# A crystal with a wanted maximum zone-centre phonon frequency without LO shift among crystals that contain lithium

Suppose a maximum zone-centre phonon frequency without LO shift of 678 cm⁻¹ is required, within 20 cm⁻¹. Which of 9 crystals that contain lithium provides it? We calculate candidates one at a time, using VASP 6.6.1 with PBE.

For each candidate, the volume per atom from earlier calculations is listed here.

| candidate | structure | volume per atom (Å³) |
|---|---|---|
| LiAgF2 | P6_3/mmc | 11.47 |
| CsLiWO4 | I-4 | 21.56 |
| LiMg2Pt | Heusler | 16.57 |
| Li2TaSbO6 | P4/m | 11.54 |
| LiInTe2 | I4/mcm | 29.91 |
| Cs2LiLaCl6 | Fm-3m | 31.85 |
| Li4AgCl5 | R-3m | 18.11 |
| LiInS2 | I-42d | 23.32 |
| Li6TeO6 | R-3 | 10.18 |

Since earlier results for crystals that contain lithium show that a larger volume per atom mostly comes with a lower maximum zone-centre phonon frequency without LO shift, the volume per atom serves as a guide.

A first calculation on LiAgF2 returns 533 cm⁻¹. As the value falls short of the target, the next candidate should have a smaller volume per atom. This is Li6TeO6, at 10.18 Å³, which gives 682 cm⁻¹. With this crystal the search ends after two runs.